A crystal with a set band gap, sought among crystals that contain gallium

A search is made among 10 crystals that contain gallium for a band gap of 2.330 eV, within 0.100 eV. One candidate at a time is calculated, with LDA (VWN) in FLEUR. The geometries used here come from an earlier relaxation with PBEsol.

Known in advance for all candidates is the mean atomic mass, given in the following table.

```
candidate           mean atomic mass (u)
YZnGaO4 (R3m)                      41.14
MnGaSe2I (P2/m)                    81.90
GaAl3N4 (P-43m)                    25.84
Cs2GaTlCl6 (Fm-3m)                 75.26
Al2GaSb3 (P3m1)                    81.49
ScGaIn2N4 (R3m)                    50.04
GaN (zinc blende)                  41.87
ScZnGaO4 (R3m)                     34.87
GaAlAs2 (P-4m2)                    61.64
Al2GaBi3 (P3m1)                   125.10
```

Earlier results for crystals that contain gallium show that those with a higher mean atomic mass mostly have a smaller band gap. This was used to guide the choice. The first candidate is Cs2GaTlCl6, with a band gap of 2.039 eV. To bring the result up, GaAlAs2 is calculated next, with a lower mean atomic mass of 61.64 u. It gives 0.825 eV. Contrary to the rule of thumb, the value for GaAlAs2 lies further from the target. Evidently more than the mean atomic mass matters. The search proceeds. Since the last value falls short of the target, a candidate with a lower mean atomic mass is chosen. GaAl3N4 (25.84 u) gives 3.356 eV. A straight line through the last two results puts the target at a mean atomic mass of about 40.35 u. Of those left, YZnGaO4 comes nearest (41.14 u) and gives 2.305 eV. With this, a crystal matching the target of 2.330 eV is identified. The search ends here.